Ga4GeSb2Te (I-42m): adjusting the share of Ga replaced by Al to reach a set formation energy

Suppose we need Ga4GeSb2Te (I-42m) with a formation energy of -0.269 eV/atom, within 0.002 eV/atom. Which share of Ga replaced by Al achieves this? Calculations with HSE06 in the unnamed plane-wave code will tell. Calculations are available only at the following settings: 0, 25, 50, 75 and 100 %.

We begin at 50 % and obtain -0.262 eV/atom.

The value is too high, but one result does not show the direction. A second run at 75 % gives -0.270 eV/atom. That value lies close enough to the target of -0.269 eV/atom, and the search stops after two runs.